Calculations with PET-MAD-S 1.6+D3(BJ) in UPET 0.3.1 are used to find the pressure that gives ZrHf2Se4S2 (Cm) a lattice parameter a of 13.352 Å, with a tolerance of 0.050 Å. Runs are available at 0, 2, 4 and 8 GPa and at no intermediate or further settings.

The run at 0 GPa is the first and gives 13.800 Å.

So far the result is too high. From physics, pressure usually shortens the lattice parameters. Accordingly, 2 GPa was run next, and it gave 13.360 Å.

This meets the target within the tolerance. The search stops here, with two runs made in total.